# Effect of biaxial strain in the (001) plane on the density of Ce2GaSb4As (I4mm)

At which biaxial strain in the (001) plane does the density of Ce2GaSb4As (I4mm) equal 7.764 g/cm³, within 0.008 g/cm³? The question is answered by r2SCAN calculations in VASP. Calculations can be carried out only at the following settings: -3.6, -2.4, -1.2 and 0 %.

The search begins at 0 %, where the result is 7.652 g/cm³. At this stage the result was too low. It is known that stretching a crystal usually lowers its density. Accordingly, the search moved to −2.4 %, where the calculated value was 7.768 g/cm³. This satisfies the tolerance. In total the search comprised two runs.